Target density in crystals that contain ruthenium: candidate search

Among 11 crystals that contain ruthenium, one with a density of 10.07 g/cm³ ± 0.40 g/cm³ is sought. Each candidate is calculated in turn, using PW91 in Quantum ESPRESSO.

Candidates and their known mean atomic mass:

```json
[
  {"candidate": "HfRuN", "structure": "P3m1", "mean atomic mass (u)": 97.86},
  {"candidate": "RuSi2", "structure": "fluorite", "mean atomic mass (u)": 52.41},
  {"candidate": "RuOs", "structure": "WC type", "mean atomic mass (u)": 145.65},
  {"candidate": "RuSi", "structure": "CsCl type", "mean atomic mass (u)": 64.58},
  {"candidate": "LaRu2", "structure": "P6/mmm", "mean atomic mass (u)": 113.68},
  {"candidate": "Ru6SiGe2", "structure": "P-6", "mean atomic mass (u)": 86.64},
  {"candidate": "Al2Ru3Si", "structure": "P-3m1", "mean atomic mass (u)": 64.21},
  {"candidate": "ScRu", "structure": "CsCl type", "mean atomic mass (u)": 73.01},
  {"candidate": "AlRu", "structure": "CsCl type", "mean atomic mass (u)": 64.03},
  {"candidate": "Ru2N", "structure": "R-3m", "mean atomic mass (u)": 72.05},
  {"candidate": "RuOs", "structure": "P-6m2", "mean atomic mass (u)": 145.65}
]
```

Guide for the choice: in earlier results on crystals that contain ruthenium, those with a higher mean atomic mass mostly had a higher density.

1. Starting with RuSi2, the calculation gives 5.69 g/cm³.
2. The value is too low. Ru6SiGe2, with a higher mean atomic mass of 86.64 u, comes next and gives 10.05 g/cm³.

This crystal is the one sought. Search complete.